**Search among crystals of space group P-62m for a given density**

With WC in GPAW, 12 crystals of space group P-62m are calculated one at a time until a density within 0.20 g/cm³ of 7.58 g/cm³ is found.

Known mean atomic mass of the candidates:

| candidate | mean atomic mass (u) |
|---|---|
| Mg4PI5 | 76.27 |
| Nb6As5P | 80.25 |
| Mg4PCl5 | 30.54 |
| FeNiP | 48.50 |
| Pd2Si | 80.31 |
| Fe6SiSn2 | 66.73 |
| Mo6As5P | 81.77 |
| Fe6Ge2B | 54.57 |
| Ta6As5P | 124.27 |
| Fe6SiGe2 | 56.49 |
| FeNiSb | 78.77 |
| FeNiAs | 63.15 |

For crystals of space group P-62m, previous results show that the density is mostly higher where the mean atomic mass is higher. The next candidate is chosen with this in mind.

1. First to be calculated is Fe6SiGe2, with 7.88 g/cm³.
2. Above target. Next: Fe6Ge2B, lower mean atomic mass (54.57 u). Result: 8.13 g/cm³.
3. Fe6Ge2B does not follow the working rule: its result lies further from the target. The mean atomic mass cannot be the whole story, so the search proceeds. Since the value lies above the target, FeNiP is chosen for its lower mean atomic mass of 48.50 u. Its result is 7.53 g/cm³.

This crystal is therefore the one sought, and no further candidates are examined.